### The electron affinity of films with (001) faces: a search for a given value

The question was which of 12 films with (001) faces had an electron affinity of 1.05 eV, within 0.10 eV. The electron affinity was calculated for one candidate at a time with rev-vdW-DF2 in CP2K. Before the search, the band gap of every candidate was available from earlier work, and these values were tabulated as follows.

```
candidate,crystal structure,film,band gap (eV)
PbS(001),–,"12 Å, Pb at the surface",1.3
Rb2CaH3F(001),–,"15 Å, F at the surface",2.8
Sr2PdO3(001),Immm,19.1 Å,0.2
CdPbS2(001),–,"12 Å, Cd at the surface",0.3
PbSnS2(001),–,"12 Å, Sn at the surface",1.2
Rb2CaH3Br(001),–,"15 Å, Br at the surface",3.7
Rb2CaH4(001),–,"15 Å, H at the surface",3.2
SiGe4(001),C2/m,"8.5 Å, H-capped",1.3
Rb2CaH3Cl(001),–,"15 Å, Cl at the surface",3.6
SnSe(001),–,"12 Å, Se at the surface",0.6
Sn2SeS(001),–,"12 Å, S at the surface",0.8
ScN(001),rock salt,6.8 Å,0.2
```

In selecting candidates, I relied on the trend found earlier for films with (001) faces: those with a larger band gap mostly showed a smaller electron affinity.

For the first candidate, Sr2PdO3(001), the calculation gave an electron affinity of 2.87 eV.

The result was too high. A candidate with a larger band gap was therefore chosen, Rb2CaH4(001) at 3.2 eV, and it gave 0.85 eV.

A straight line through the last two results placed the target at a band gap of about 2.9 eV. Of the remaining candidates, Rb2CaH3F(001) came nearest, with 2.8 eV, and gave 0.99 eV.

This was the crystal that had been sought, and the search ended there.